The task is to pick from 12 crystals that contain zinc the one whose mean nearest-neighbour distance is 2.1471 Å, to within 0.0300 Å. Each candidate in turn is calculated with SevenNet-l3i5, using SevenNet.

We already have the mean atomic mass for all candidates. The table lists it.

\begin{tabular}{lr}
\hline
candidate & mean atomic mass (u) \\
\hline
Mg3ZnSe3S (P4/mmm) & 50.91 \\
ZnAl6SnN8 (Pm) & 28.63 \\
ZnCuSeS (P3m1) & 59.99 \\
Zn3Cd2Te3Se2 (Cm) & 96.17 \\
La6ZnPbC2 (P4/mmm) & 113.01 \\
Zn7SeS6 (R3m) & 52.07 \\
ZnCdGeSnO6 (R3) & 46.51 \\
Zn3HgTeS3 (Cm) & 77.56 \\
Zn2Hg3Se2S3 (R3m) & 98.67 \\
ZnCdCu2O4 (P4/mmm) & 46.11 \\
Zn2Sn3S5 (I4/mmm) & 64.72 \\
ZnCuO2 (R-3m) & 40.23 \\
\hline
\end{tabular}

In crystals that contain zinc, a higher mean atomic mass tends to come with a larger mean nearest-neighbour distance. Earlier results show this, and it steers the next pick.

The first candidate is ZnAl6SnN8. Its mean nearest-neighbour distance comes out as 1.9131 Å. Since the value is too low, the next candidate has a higher mean atomic mass. That is Mg3ZnSe3S, with 50.91 u. Its result is 2.6963 Å. A linear estimate from the last two points gives a mean atomic mass of about 35.29 u. Of those left, ZnCuO2 comes nearest, with 40.23 u. It gives 2.1479 Å. This crystal fits. No further candidate is needed.